## Searching crystals of two elements for a target minimum direct gap

We have 9 crystals of two elements and want one whose minimum direct gap is 1.1 eV, give or take 0.2 eV. The minimum direct gap is calculated with PBEsol in GPAW, one candidate at a time. The crystal structures were relaxed beforehand with r2SCAN.

Here is the mean atomic mass of each candidate, which we already know:

```
candidate,structure,mean atomic mass (u)
MgO,rock salt,20
SiO2,I-42d,20
PdP2,C2/c,56
Cu2O,Fd-3m,48
Ga2Se3,Cc,75
SiO2,rutile,20
Ge3P4,P-43m,49
ZnS,wurtzite,49
TiO2,P6_222,27
```

Earlier results for crystals of two elements show that those with a higher mean atomic mass mostly have a smaller minimum direct gap. We use this to guide the choice.

First up is SiO2 (I-42d), with a minimum direct gap of 6.8 eV.

That is too high, so we moved to a crystal with a higher mean atomic mass: PdP2, at 56 u. It gives 0.7 eV.

To bring the value up to the target, we chose a crystal with a lower mean atomic mass, namely Ge3P4 at 49 u. The result is 0.3 eV.

For Ge3P4 the result moved away from the target, which shows that the mean atomic mass alone does not settle it. The search continues. To bring the value up to the target, we chose a crystal with a lower mean atomic mass, namely Cu2O at 48 u. The result is 1.1 eV.

This is the one we were looking for, found after four runs.